## Screening crystals that contain gallium for a target minimum direct gap

We look for a crystal among 11 crystals that contain gallium whose minimum direct gap is 1.040 eV, to within 0.040 eV. Each candidate is calculated in turn, using r2SCAN in GPAW 26.7.0. Each candidate's mean atomic mass is already known. The table below shows these values.

```
candidate    structure  mean atomic mass (u)
Ga3InSbAs3          Cm                    84
AlGaSbP           P3m1                    62
LiGa3As2Se2      P-4m2                    65
Ga2HgS4           Ama2                    67
Ga4SbAs3            Cm                    78
AlGa2N3         P6_3mc                    35
YGaSb2            P3m1                   101
AlGa2In3As6         Cm                    80
Ga3As2P          I-4m2                    65
GaInN2            R-3m                    53
AlGa3SbP3          R3m                    56
```

For crystals that contain gallium, earlier results link the mean atomic mass and the minimum direct gap. Where the mean atomic mass is higher, the minimum direct gap is mostly smaller. This guides the selection. First, LiGa3As2Se2 is calculated. The result is 1.217 eV. The result exceeds the target. So we choose Ga4SbAs3, whose mean atomic mass is higher at 78 u. Its result is 0.222 eV. From a linear estimate through the last two points, the target lies at a mean atomic mass of about 67 u. Ga2HgS4, at 67 u, comes closest and returns 1.054 eV. This crystal meets the requirement. The search ends after three runs.